# Searching crystals of three elements for a given band gap

The task is to find, among 11 crystals of three elements, a crystal whose band gap is 5.314 eV within 0.200 eV. I run PBE+D3(BJ) in GPAW for one candidate after another. Before these calculations, I relaxed the crystal structures with a different method, r2SCAN.

The following table gives the known mean atomic mass of every candidate.

| candidate | structure | mean atomic mass (u) |
|---|---|---|
| SrSnO3 | Pnma | 50.87 |
| ZnBe2Cl6 | C222 | 32.90 |
| LiAuCl2 | R-3m | 68.70 |
| MgCd2Te3 | I-4m2 | 105.32 |
| Mg3CdO4 | Pm-3m | 31.17 |
| ZnCd3Se4 | Pc | 89.81 |
| ZnBe2F6 | C222 | 21.93 |
| Cu2SnTe3 | Cc | 104.77 |
| ZnBe2H6 | C222 | 9.94 |
| MgSb2O6 | P4_2/mnm | 40.42 |
| ZnBe2Br6 | C222 | 62.54 |

In earlier results for crystals of three elements, the mean atomic mass and the band gap mostly move in opposite directions: a higher mean atomic mass usually means a smaller band gap. I let this guide the search. The first candidate is ZnBe2Cl6, and its band gap comes out as 4.783 eV. This is too low, so I take a crystal with a lower mean atomic mass next: Mg3CdO4, whose mean atomic mass is 31.17 u. It gives 1.159 eV. The result for Mg3CdO4 moved away from the target, against the rule of thumb, so mean atomic mass is not all that counts. I continue the search. Since the value is too low, I move to ZnBe2H6, whose mean atomic mass is lower at 9.94 u. The result is 5.244 eV. It matches the target of 5.314 eV within the tolerance, so this is the crystal I was looking for.